**Selecting from crystals that contain aluminium by minimum direct gap**

Sought is the one among 10 crystals that contain aluminium whose minimum direct gap equals 3.16 eV within 0.10 eV. Each candidate is calculated in turn with PBE using FLEUR. Structural relaxation preceded the calculations and was done with PBEsol. The mean atomic mass, already known, is listed for each candidate below.

\begin{tabular}{lrr}
\hline
candidate & structure & mean atomic mass (u) \\
\hline
Al2HgTe4 & I-4 & 109 \\
LaYAl2O6 & R32 & 38 \\
AlGa2P3 & P6\_3mc & 43 \\
LuAlO3 & R3m & 50 \\
LaScAl2O6 & I-42m & 33 \\
BaAl2Te4 & I422 & 100 \\
AlInAsP & Pmm2 & 62 \\
ScZnAlO4 & R3m & 29 \\
TaAlO4 & Cmmm & 45 \\
AlGaInP3 & Imm2 & 51 \\
\hline
\end{tabular}

Among crystals that contain aluminium, a higher mean atomic mass has mostly gone with a smaller minimum direct gap in earlier results, and the search uses this as a guide. For Al2HgTe4, the first candidate, the result is 1.25 eV. Too low. Moving to a lower mean atomic mass, the next choice is AlInAsP (62 u), which yields 1.10 eV. For AlInAsP, the value moved the wrong way despite the mean atomic mass, which shows that the mean atomic mass does not decide everything. The search continues from here. Since the result is too low, the next candidate has a lower mean atomic mass. ScZnAlO4, with 29 u, gives 3.31 eV. Linear estimate from the last two results: a mean atomic mass of about 31 u. Nearest among those left is LaScAl2O6 with 33 u. Its result is 3.13 eV. The target of 3.16 eV is met within the tolerance by this crystal, and no further candidates are needed.